Calculations with HSE06@PBE in GPAW were performed for one candidate at a time, in order to identify among 10 crystals that contain sulfur one whose band gap is 1.2 eV, within 0.1 eV. The structures used had been relaxed beforehand with PBEsol.

The mean atomic mass of each candidate is already known and is listed below.

| candidate | structure | mean atomic mass (u) |
|---|---|---|
| CsKS3 | Cmc2_1 | 54 |
| BeCdSeS | Pmm2 | 58 |
| PbSnS2 | R-3m | 98 |
| Li8S3O | Pm-3m | 14 |
| ZnIn2S4 | spinel | 60 |
| SnS2 | P6_222 | 61 |
| Al2S3 | R-3c | 30 |
| Sr2SO | R-3m | 56 |
| Na2Cd3SeS3 | R3m | 62 |
| Na2Li2SO | R3m | 18 |

The selection was guided by earlier results for crystals that contain sulfur, in which a higher mean atomic mass is mostly accompanied by a smaller band gap.

1. The search was begun with Li8S3O, for which 4.1 eV was obtained.
2. A crystal with a higher mean atomic mass was needed after this high value, and Na2Cd3SeS3, at 62 u, was calculated, giving 2.1 eV.
3. The target having been exceeded, PbSnS2 was chosen for its higher mean atomic mass of 98 u. Its calculation gave 0.0 eV.

The search for a crystal with a target of 1.2 eV ended without success. It was inferred from the results and from the guiding rule that the mean atomic mass of such a crystal should lie between 62 u and 98 u. No untried candidate was available in this range, and the closest result recorded was Na2Cd3SeS3's, at 2.1 eV.